# Searching films that contain lithium for a given surface energy

We are looking among 11 films that contain lithium for one with a surface energy of 1.38 J/m², give or take 0.04 J/m². Each candidate is calculated separately with r2SCAN in the unnamed code. Here is the mean nearest-neighbour distance of each candidate, as found in earlier calculations.

| candidate | crystal structure | film | mean nearest-neighbour distance (Å) |
|---|---|---|---|
| LiNbO2(11-20) | P6_3/mmc | 7.2 Å | 1.98 |
| Li2S(110) | antifluorite | 10.1 Å | 2.41 |
| LiAl3(111) | Cu3Au type | 20.9 Å | 2.80 |
| Li9Bi2Sb(001) | Immm | 7.0 Å | 2.74 |
| LiNb2O5(010) | Pmmn | 12.1 Å | 1.89 |
| LiBr(001) | rock salt | 13.8 Å | 2.67 |
| CaLi2SiO4(100) | I-42m | 10.0 Å | 1.79 |
| LiF(110) | rock salt | 4.3 Å | 1.94 |
| Li2SnN2(11-20) | P-3m1 | 9.8 Å | 2.06 |
| LiGeBO4(100) | I-4 | 6.8 Å | 1.59 |
| Li2TaNbO6(11-20) | R-3 | 10.3 Å | 1.88 |

Earlier results for films that contain lithium show that those with a larger mean nearest-neighbour distance mostly have a lower surface energy. We use this to choose the next candidate. The first calculation, for LiBr(001), gives a surface energy of 0.16 J/m². The result falls short, so we pick CaLi2SiO4(100), whose mean nearest-neighbour distance is smaller at 1.79 Å. We get 1.15 J/m². Drawing a line through the last two points, the target sits near a mean nearest-neighbour distance of 1.59 Å. LiGeBO4(100) comes closest with 1.59 Å and gives 1.40 J/m². That matches the target 1.38 J/m² within the tolerance, so this is the crystal we wanted.